This section searches for the biaxial strain in the (10-10) plane at which Al2GaIn2P5 (R3m) has a density of 3.81 g/cm³, within 0.01 g/cm³. The runs use PBEsol in the unnamed code. The data set covers -1, -0.5, 0, +0.5 and +1 % and no intermediate settings.

Starting at 0 % gives a value of 3.79 g/cm³. So far the result is too low, and stretching a crystal usually lowers its density. This points to -1 % as the next setting. It gives 3.84 g/cm³.

A linear estimate from the previous two runs gives about -0.40 %. Next comes -0.5 %, the nearest available setting, with 3.81 g/cm³. With the target of 3.81 g/cm³ met within the tolerance, the search ends.